Search among 11 crystals of space group F-43m for a Debye temperature of 267.72 K, within 8.00 K. Each candidate is calculated separately with PET-OMat-S, using UPET.

The following table lists the volume per atom of each candidate, known from earlier calculations.

```
candidate   volume per atom (Å³)
SrTiCuH6                   11.74
ZrVMnOs                    14.92
ZrTiIrMo                   16.65
TiCo4W                     12.06
Al4GaHgSe8                 23.55
InMo4Se8                   21.76
TiCu4Mo                    13.32
NiCuRh4S8                  16.76
GdMgFe4                    15.03
Cr4GeS8                    16.29
LiAlCo4Se8                 19.01
```

Within crystals of space group F-43m, earlier results show that candidates with a larger volume per atom mostly have a lower Debye temperature. The next candidate is chosen accordingly. For SrTiCuH6, the first candidate, the calculated Debye temperature is 383.92 K. Since the value exceeds the target, we move to a larger volume per atom and take NiCuRh4S8, whose volume per atom is 16.76 Å³. The result is 300.40 K. Linear estimate: volume per atom about 18.72 Å³. Nearest remaining candidate: LiAlCo4Se8, 19.01 Å³. Result: 270.69 K. The tolerance is met, and the search ends with this crystal.